**Finding the strain along [001] under uniaxial stress that gives TiAl3 (I4/mmm) the volume per atom we want**

For TiAl3 (I4/mmm), we look for the strain along [001] under uniaxial stress that brings the volume per atom to 16.01 Å³, within 0.01 Å³. Each run uses PBE in VASP 6.6.1. The runs are limited to -0.8, 0, +0.8 and +1.6 %, and nothing in between.

Running first at 0 %, we get 15.93 Å³.
Right now we are too low. Here the physics helps: stretching a crystal usually gives it more volume. That points us to +0.8 %, which gives 16.01 Å³.
This one lands close enough to 16.01 Å³, inside the tolerance, and the search ends.